# Selection by maximum gap near the Fermi level among point defects in crystals that contain germanium

Among 12 point defects in crystals that contain germanium, one with a maximum gap near the Fermi level of 3.992 eV, within 0.100 eV, is sought. The maximum gap near the Fermi level is calculated for one candidate at a time at the PBEsol level with the unnamed plane-wave code.

Earlier calculations provide the distance to the site's neighbours of every candidate, and these values are collected below.

\begin{tabular}{lrrr}
\hline
candidate & crystal structure & defect & mean distance to neighbours (Å) \\
\hline
SiGe3O8 & C2 & B-doped, cell of 48 atoms & 1.46 \\
In2Ge2O7 & Fd-3m & Ga-doped, cell of 44 atoms & 1.97 \\
MgGeP2 & I-42d & As-doped, cell of 32 atoms & 2.51 \\
Hf2CoCuGe2 & R3m & Ru-doped, cell of 24 atoms & 2.56 \\
BaGeB2O6 & R-3 & 12.5\% Al & 1.77 \\
CuIrGeS4 & Imma & Si-doped, cell of 28 atoms & 2.33 \\
Ge4Sn2Te3Se3 & Cm & Bi-doped, cell of 36 atoms & 3.06 \\
Ge2SnC3 & Cc & N-doped, cell of 36 atoms & 2.09 \\
ZnGeO3 & R-3 & Sb-doped, cell of 40 atoms & 2.06 \\
Si3Ge3N8 & Cc & Se-doped, cell of 28 atoms & 2.26 \\
CsGeBr3 & R3m & Sb-doped, cell of 35 atoms & 2.80 \\
Mg2GeO4 & spinel & Cd-doped, cell of 56 atoms & 2.23 \\
\hline
\end{tabular}

For point defects in crystals that contain germanium, it is known from earlier results that the maximum gap near the Fermi level is mostly smaller where the distance to the site's neighbours is larger. This relation is applied when candidates are chosen.

1. A value of 1.304 eV is obtained for N-doped Ge2SnC3, the first candidate.
2. As the result is too low, BaGeB2O6 with 12.5% Al is calculated next, its distance to the site's neighbours of 1.77 Å being smaller. It yields 3.971 eV.

This result is within the tolerance, so this crystal was identified as the one sought.